The aim is to find the pressure that brings the mean nearest-neighbour distance of Hf2WMoN4 (C2/m) to 2.1966 Å, within 0.0005 Å. We answer this with PBEsol in Quantum ESPRESSO. The available settings are limited to 0, 1.5, 3 and 4.5 GPa.

A first run at 0 GPa gives a value of 2.2001 Å. The current value is too high. Since pressure usually brings the atoms closer together, the next run uses 3 GPa and gives 2.1937 Å. A straight line through the last two runs reaches the target at about 1.6 GPa. The nearest available setting is 1.5 GPa, which gives 2.1968 Å. This value is within the tolerance, which ends the search.